The question here is which of 11 crystals of space group P4/mmm has a density of 7.695 g/cm³, to within 0.300 g/cm³. I calculated the density of the candidates one after another with RPBE, using VASP 6.6.1.

I list below the mean atomic mass of each candidate, which is known in advance.

| candidate | mean atomic mass (u) |
|---|---|
| Al2Cu | 39 |
| CaF2 | 26 |
| FePt | 125 |
| TiPd | 77 |
| ZrB | 51 |
| FeSi2 | 37 |
| CuO | 40 |
| TaSbSe | 127 |
| AlRu | 64 |
| NbRh | 98 |
| TiO | 32 |

The choice of candidates was guided by earlier results for crystals of space group P4/mmm, in which a higher mean atomic mass was mostly accompanied by a higher density. I began with CuO and found a density of 5.485 g/cm³. That is too low. Moving to a higher mean atomic mass, I calculated AlRu, whose mean atomic mass is 64 u, and found 7.727 g/cm³. This agrees with 7.695 g/cm³ within the tolerance, so no further candidates needed to be examined.